Using the unnamed code at the PBEsol level, I search 11 point defects in crystals that contain scandium for a substitution energy of 2.736 eV, with a tolerance of 0.200 eV, calculating one candidate at a time. From earlier calculations, I have the following values of change in volume per atom for the candidates.

```
candidate	crystal structure	defect	change in volume (%)
ScB2	P6/mmm	Lu-doped, cell of 54 atoms	0.6
Sc4Ge3	I-43d	Si-doped, cell of 28 atoms	-0.2
ScTlS2	P6_3/mmc	Ca-doped, cell of 32 atoms	-1.3
Sc7Cl10	C2/m	O-doped, cell of 34 atoms	-1.1
Y2ScGaN4	R3m	Pb-doped, cell of 32 atoms	2.3
Sc2SeO2	I4/mmm	I-doped, cell of 25 atoms	2.0
Sc3Ga2InN6	Cm	Zn-doped, cell of 24 atoms	0.5
ScZrAgSe4	Imma	N-doped, cell of 56 atoms	-2.0
Sc2AlGaO6	R3	Sn-doped, cell of 40 atoms	2.3
ScGaCu2O4	P-3m1	Hg-doped, cell of 32 atoms	4.3
Mg3Sc2Ru	P4/mmm	Ca-doped, cell of 54 atoms	1.3
```

For point defects in crystals that contain scandium, earlier results indicate that the substitution energy is mostly higher where the change in volume per atom is larger. This guides my choice.

I begin with Ca-doped Mg3Sc2Ru and find a substitution energy of 0.114 eV. The value lies below the target, so I select Hg-doped ScGaCu2O4, with a larger change in volume per atom of 4.3 %. I find 4.532 eV. Too high. A crystal with a smaller change in volume per atom comes next, namely Pb-doped Y2ScGaN4 at 2.3 %, which gives 2.609 eV. This crystal matches the target of 2.736 eV within the tolerance, so it is the one I was looking for. The search took three runs.